The mean nearest-neighbour distance across crystals of three elements and how to hit a target

To find which of 10 crystals of three elements has a mean nearest-neighbour distance of 2.2648 Å within 0.0300 Å, we run optB88-vdW calculations in SIESTA, one candidate at a time. Each candidate's mean atomic mass is known in advance, as the following table shows.

```
candidate          mean atomic mass (u)
YAlO3 (R32)                       32.78
Ni2AuSn (Heusler)                108.27
Mn2TeSe (P-6m2)                   79.11
Zn3SeS2 (P3m1)                    56.54
Zn3Sb2P4 (P-43m)                  62.62
Y3C2Br (P-3m1)                    61.77
ZrTaC2 (P4/mmm)                   74.05
Bi2SeO2 (I4/mmm)                 105.79
Y2Mg3Ag5 (Amm2)                   79.01
ZrTi3O8 (C2/m)                    30.23
```

Among crystals of three elements, earlier results indicate that the mean atomic mass and the mean nearest-neighbour distance tend to rise together. This is used to guide the choice.

The search opens with Ni2AuSn, and its mean nearest-neighbour distance is 2.6933 Å.

Since the result is above the target, the next candidate should have a lower mean atomic mass. We pick ZrTaC2 (74.05 u), which gives 2.2834 Å.

This is the crystal we were looking for, so the search stops here.